## Tuning the volume per atom of Ti2VCu3 (P3m1) by pressure

To find the pressure giving Ti2VCu3 (P3m1) a volume per atom of 12.789 Å³ (tolerance 0.030 Å³), a series of AM05 calculations was run in SIESTA 5.4.2. Only the settings 0, 2, 4, 6 and 8 GPa can be run.

Run 1 at 6 GPa gives 12.718 Å³. The current result is too low. Since pressure lowers the volume per atom, the next run uses 2 GPa, on the side this indicates. It gives 13.044 Å³. With the target between the values at 2 GPa and 6 GPa, the next setting is 4 GPa. The result is 12.880 Å³. No setting satisfies the tolerance. The neighbouring settings 4 GPa and 6 GPa bracket the target of 12.789 Å³, and of these 6 GPa comes closest, with 12.718 Å³. Interpolating linearly between them places 12.789 Å³ at about 5.1 GPa.